Using PBE in VASP, we calculate the density of states near the Fermi level of 9 films with (11-20) faces that contain antimony one by one until one comes within 0.01 states/eV per atom of 0.47 states/eV per atom. We start from the mean nearest-neighbour distance of the candidates, which earlier calculations have already provided.

```
candidate          crystal structure                     film  mean nearest-neighbour distance (Å)
InAuSb2(11-20)                   R3m                    9.0 Å                               2.7181
Cd2AgAuSb2(11-20)                R3m                    7.1 Å                               2.8056
SnBi2Sb(11-20)                     –   9 Å, Sn at the surface                               3.0355
TiMnSb2(11-20)                 P-3m1                    8.0 Å                               2.7097
AuSbTe2(11-20)                   R3m                    8.3 Å                               2.7428
InAu2BiSb2(11-20)                R3m                    9.3 Å                               2.7906
InNi4Sb(11-20)                 P-6m2                    6.4 Å                               2.5581
InSb2P3(11-20)                 P-6m2                    4.7 Å                               2.5969
Mo3SbP2(11-20)                     –  10 Å, Sb at the surface                               2.4911
```

For films with (11-20) faces that contain antimony, earlier results suggest that the mean nearest-neighbour distance and the density of states near the Fermi level tend to move in opposite directions: a larger mean nearest-neighbour distance mostly means a lower density of states near the Fermi level. That guides which candidate to try.

We start with TiMnSb2(11-20), which gives 0.71 states/eV per atom. Too high, so the next candidate should have a larger mean nearest-neighbour distance. We take SnBi2Sb(11-20) (3.0355 Å) and get 0.47 states/eV per atom. This is close enough to the target of 0.47 states/eV per atom, so the search ends with this crystal after two runs.